### Screening crystals that contain gallium for a target volume per atom

The question is which of 16 crystals that contain gallium reaches a volume per atom of 20.7 Å³, with a tolerance of 0.3 Å³. Candidates are calculated individually with r2SCAN+D3(BJ) in VASP.

The mean atomic mass is already known for every candidate and is listed below.

```json
[
  {"candidate": "Ga8Te3Se3S2", "structure": "Pm", "mean atomic mass (u)": 78},
  {"candidate": "Ga6TeSe5", "structure": "Cm", "mean atomic mass (u)": 78},
  {"candidate": "Al3GaSb2As2", "structure": "Amm2", "mean atomic mass (u)": 68},
  {"candidate": "Ga2SbAs", "structure": "P-4m2", "mean atomic mass (u)": 84},
  {"candidate": "Ga2In2TeSe3", "structure": "P3m1", "mean atomic mass (u)": 92},
  {"candidate": "Ga2SeS", "structure": "R3m", "mean atomic mass (u)": 63},
  {"candidate": "AlGa2In3Se3S3", "structure": "Cm", "mean atomic mass (u)": 70},
  {"candidate": "Ga3AsP2", "structure": "P3m1", "mean atomic mass (u)": 58},
  {"candidate": "GaSb3Te2SeS3", "structure": "Cm", "mean atomic mass (u)": 87},
  {"candidate": "GaTe", "structure": "P6_3/mmc", "mean atomic mass (u)": 99},
  {"candidate": "Ga3AlAs4", "structure": "P-4m2", "mean atomic mass (u)": 67},
  {"candidate": "GaIn2Se2S2", "structure": "P3m1", "mean atomic mass (u)": 74},
  {"candidate": "Ga2In2Sb3As", "structure": "Pm", "mean atomic mass (u)": 101},
  {"candidate": "GaInS2", "structure": "P6_3mc", "mean atomic mass (u)": 62},
  {"candidate": "AlGa2Tl3TeSe5", "structure": "Cm", "mean atomic mass (u)": 109},
  {"candidate": "Ga4Hg4Se7S", "structure": "P3m1", "mean atomic mass (u)": 104}
]
```

Among crystals that contain gallium, a higher mean atomic mass has mostly gone with a larger volume per atom in earlier results. The choice of candidates follows this trend.

The search starts with Ga6TeSe5, which gives 25.5 Å³. Since the value is above the target, a crystal with a lower mean atomic mass is chosen next. This is Ga3AsP2 (58 u), which gives 20.8 Å³. The result matches the target of 20.7 Å³ within the tolerance, so this crystal is the one sought.